We search 12 point defects in crystals that contain hafnium for a change in volume per atom of -1.65 %, allowing 0.10 % either way. One candidate at a time, the change in volume per atom is calculated with PBE+D3(BJ) in VASP 6.6.1. Earlier calculations give us a starting point: the distance to the site's neighbours of each candidate, shown in the table below.

```
candidate,crystal structure,defect,mean distance to neighbours (Å)
ZrHf2Se4S2,Cm,"Cl-doped, cell of 27 atoms",2.69
Hf2PtSnS8,P2/m,12.5% As,2.72
HfTiSe2S2,Pm,"N-doped, cell of 24 atoms",1.99
Hf2TeSe3,P-3m1,16.7% N,2.16
Hf3TiSe8,P2/m,"As-doped, cell of 24 atoms",2.65
HfTiS4,P-3m1,"As-doped, cell of 24 atoms",2.57
Hf3Ta2Se4S6,P3m1,"P-doped, cell of 45 atoms",2.55
HfTeSe,P3m1,16.7% Bi,3.12
Hf4TeSe7,Pm,"Br-doped, cell of 24 atoms",2.79
ZrHf2Te2Se4,C2/m,8.33% Sb,2.88
Hf4Te3Se3S2,P3m1,"P-doped, cell of 36 atoms",2.51
HfTiSn2S8,Cm,"Bi-doped, cell of 24 atoms",2.68
```

Earlier results for point defects in crystals that contain hafnium show that those with a larger distance to the site's neighbours mostly have a larger change in volume per atom as well. We use this to guide the choice among the candidates. First up is As-doped HfTiS4. Its change in volume per atom is -0.81 %. The value lies above the target, so we turn to P-doped Hf4Te3Se3S2, whose distance to the site's neighbours of 2.51 Å is smaller. It comes out at -0.84 %. We are too high, which points to a crystal with a smaller distance to the site's neighbours. With 2.16 Å, Hf2TeSe3 with 16.7% N fits, and it gives -9.74 %. Here the search stops. If we follow the rule that guided it and take the results so far into account, the wanted crystal should have a distance to the site's neighbours no lower than 2.16 Å and no higher than 2.51 Å. No untried candidate lies in that interval. Our closest result was for P-doped Hf4Te3Se3S2, which gave -0.84 %.